At which biaxial strain in the (001) plane does the density of CuAgHgSnTe4 (I-4) reach 6.44 g/cm³, within 0.01 g/cm³? I answer this with r2SCAN calculations in VASP. Only the settings 0, +0.75, +1.5 and +2.25 % can be calculated here.

At 0 %, the first result is 6.49 g/cm³. The value so far is too high. Since stretching a crystal usually lowers its density, I moved to +1.5 %, which gave 6.38 g/cm³.

A linear estimate from the last two runs puts the target near +0.68 %, so I run at +0.75 %, the closest available setting. It gives 6.43 g/cm³. It meets the target of 6.44 g/cm³ within the tolerance, so I made no further runs.